Which of 16 silicon-doped crystals has a maximum gap near the Fermi level of 2.7 eV, within 0.1 eV? The maximum gap near the Fermi level is calculated with PBEsol in the unnamed code, one candidate at a time. We start from known values. The distance to the site's neighbours of each candidate has been calculated before, and the table shows the results.

```
candidate   crystal structure                             defect  mean distance to neighbours (Å)
Ga5As3P2                  R3m         Si-doped, cell of 40 atoms                             2.37
BaTiO3                   P4mm         Si-doped, cell of 30 atoms                             2.37
SrN6                     Fddd         Si-doped, cell of 42 atoms                             1.66
AlGa4InAs6                 Cm         Si-doped, cell of 36 atoms                             2.42
GaAlAs2                    Cm         Si-doped, cell of 36 atoms                             2.40
AlGaAsP                    Pm         Si-doped, cell of 48 atoms                             2.39
AlGaO3                     Cm         Si-doped, cell of 30 atoms                             1.83
Ta2O5                    Cmmm         Si-doped, cell of 28 atoms                             1.72
ZnGeAs2                 I-42d         Si-doped, cell of 40 atoms                             2.37
Al2GaInN4               P-42m         Si-doped, cell of 32 atoms                             2.32
GaS                         –  Si-doped, sheet, cell of 36 atoms                             2.25
GaInF6                    R-3         Si-doped, cell of 32 atoms                             1.72
Al2GaB2N5                 R3m         Si-doped, cell of 40 atoms                             1.75
Al6Ge5                   R-3c         Si-doped, cell of 66 atoms                             2.57
Ba2SnO4                I4/mmm         Si-doped, cell of 35 atoms                             1.86
Ca2NCl                   R-3m         Si-doped, cell of 28 atoms                             2.74
```

Among silicon-doped crystals, a larger distance to the site's neighbours mostly goes with a smaller maximum gap near the Fermi level, according to earlier results. This helps us choose the next candidate. The first candidate is Si-doped Al6Ge5, and its maximum gap near the Fermi level comes out as 0.4 eV. The result is below the target. The next candidate should have a smaller distance to the site's neighbours, so we take Si-doped Ba2SnO4 (1.86 Å) and obtain 2.6 eV. This crystal meets the requirement, and we stop here after two runs.